This entry identifies which of 10 films with (11-20) faces has an ionisation energy of 5.077 eV, within 0.060 eV. It calculates the ionisation energy for one candidate at a time with PBEsol+D3 in SIESTA 5.4.2. A separate method, PBEsol, supplies the relaxed crystal structures used here. For each candidate, the band gap is already known from earlier calculations:

| candidate | crystal structure | film | band gap (eV) |
|---|---|---|---|
| AlIn3P4(11-20) | P3m1 | 10.2 Å | 1.5 |
| B10As2P3N5(11-20) | – | 7 Å, As at the surface | 0.2 |
| K2SBr2O5(11-20) | – | 12 Å, S at the surface | 3.0 |
| LaGaO3(11-20) | R-3c | 11.1 Å | 2.7 |
| GaSb(11-20) | wurtzite | 6.5 Å | 0.5 |
| KBrO3(11-20) | – | 12 Å, O at the surface | 3.9 |
| CsLuS2(11-20) | P6_3/mmc | 3.9 Å | 2.9 |
| MgZnTe2(11-20) | R3m | 6.6 Å | 2.1 |
| GaAlN2(11-20) | P3m1 | 9.4 Å | 2.4 |
| LiAlS2(11-20) | P3m1 | 11.3 Å | 2.3 |

In earlier results for films with (11-20) faces, the ionisation energy is mostly higher when the band gap is larger. The candidates are chosen with this in mind.

1. The first result, for LaGaO3(11-20), is 6.233 eV.
2. The result exceeds the target. The search moves to a smaller band gap and takes GaSb(11-20) (0.5 eV), which gives 4.871 eV.
3. The result falls short of the target. The search moves to a larger band gap and takes AlIn3P4(11-20) (1.5 eV), which gives 5.263 eV.

After three runs, the search stops with no crystal found. The results and the guiding rule give the wanted crystal a band gap between 0.5 eV and 1.5 eV, yet none of the untried candidates lies there. AlIn3P4(11-20) comes closest, with 5.263 eV.